We searched 11 crystals of space group C2/m that contain arsenic for a crystal whose density equals 10.627 g/cm³ to within 0.200 g/cm³, calculating one candidate at a time with PBE in Quantum ESPRESSO 7.5.

The table below lists the mean atomic mass, known in advance for each candidate.

```json
[
  {"candidate": "Pb2AsPS6", "mean atomic mass (u)": 71.3},
  {"candidate": "Sr2LaTaAs4", "mean atomic mass (u)": 99.3},
  {"candidate": "BaZnPdAs2", "mean atomic mass (u)": 91.8},
  {"candidate": "MoAs2", "mean atomic mass (u)": 81.9},
  {"candidate": "TaAs2", "mean atomic mass (u)": 110.3},
  {"candidate": "CsLaNi4As4", "mean atomic mass (u)": 80.6},
  {"candidate": "Sr4NbAsO8", "mean atomic mass (u)": 46.2},
  {"candidate": "BaPd2As2", "mean atomic mass (u)": 100.0},
  {"candidate": "RbLaMn4As4", "mean atomic mass (u)": 74.4},
  {"candidate": "Mg2As2O7", "mean atomic mass (u)": 28.2},
  {"candidate": "WAs2", "mean atomic mass (u)": 111.2}
]
```

Earlier results for crystals of space group C2/m that contain arsenic had shown a tendency for those with a higher mean atomic mass to have a higher density as well, and the search made use of this.

The first candidate was BaPd2As2, for which the density came out as 7.587 g/cm³. The next candidate, WAs2, was chosen for its higher mean atomic mass of 111.2 u, because the previous value was too low. It gave 10.640 g/cm³. This crystal met the requirement, and the search ended after two runs.